The question here is which biaxial strain in the (010) plane brings the density of TiPt4Si3 (Pm) to 12.015 g/cm³ within 0.007 g/cm³. It is answered with MACE-MPA-0 calculations in MACE 0.3.16. At settings other than -2.4, -1.6, -0.8 and 0 %, no runs could be done.

Starting at 0 % gives a value of 11.978 g/cm³.

Up to this point the value was too low. It is known that stretching a crystal usually lowers its density, so the search moved to -0.8 % and obtained 12.016 g/cm³.

This is within the tolerance, so the search ended after two runs.